Using MACE-MPA-0 in MACE 0.3.16, we look for the share of Be replaced by Ga that brings the volume per atom of TiBe (CsCl type) to 13.568 Å³, with a tolerance of 0.200 Å³. The available settings are limited to 0, 33.3, 66.7 and 100 %.

At 66.7 %, the first calculation yields 14.743 Å³. Too high so far. To see which way the value moves, we make a second run at 33.3 %, which gives 13.627 Å³. The result is close enough to the target, so we are done after two runs.